Using UPET 0.3.1 and PET-MAD-S 1.6, a series of runs was performed on YSc2In2N5 (R3m) to locate the biaxial strain in the (0001) plane at which its strain normal to the plane equals 0.84 % within 0.20 %. Calculations are available only at -3, -1.5, +1.5 and +3 %.

Starting at -3 %, the calculation returns 1.50 %.

So far the value is too high. It is known that a crystal that is stretched in a plane usually gets thinner across it. The search therefore continues with +1.5 %, and the result is -0.73 %.

The last two runs, joined by a straight line, point to approximately -1.7 %. At -1.5 %, the closest available setting, the value is 0.73 %.

This result is close enough to the target, within the stated tolerance, and the search ends at this point.